## Finding the biaxial strain in the (001) plane that gives Hf2Ge (I4/mcm) a chosen strain normal to the plane

The aim is a strain normal to the plane of -0.59 % for Hf2Ge (I4/mcm), within 0.10 %, and the setting to vary is the biaxial strain in the (001) plane. Each run is a PBE calculation in CP2K. Runs are possible at -2.4, -1.2, +1.2 and +2.4 %, and at no other settings.

At -1.2 % I obtain 0.66 %. The value so far is too high. Since a crystal that is stretched in a plane usually gets thinner across it, I move to +2.4 %, which gives -1.20 %.

If the value changed linearly, the target would be reached at about +1.2 %. The closest available setting is +1.2 %. It gives -0.61 %. That is within the tolerance, so I stop here.